At what share of Ti replaced by Hf does the formation energy of Ti3Co3SiGe2 (P-6) reach -0.756 eV/atom, within 0.001 eV/atom? Calculations with PBEsol in VASP 6.6.1 answer this. The choice of settings is fixed. Calculations can be done at 0, 33.3, 66.7 and 100 %, and at no other values.

The search begins at 0 %, with a result of -0.730 eV/atom. Because the first run sat at the end of the range and came out too high, only one side can be searched. 66.7 % is tried next. It yields -0.749 eV/atom. A straight line through the last two runs reaches the target near 91 %. The closest available setting is 100 %. It gives -0.756 eV/atom. It meets the tolerance. In total the search took three runs.

For reference, every run is listed below in sequence.

\begin{tabular}{lr}
\hline
share replaced (\%) & formation energy (eV/atom) \\
\hline
0 & -0.730 \\
66.7 & -0.749 \\
100 & -0.756 \\
\hline
\end{tabular}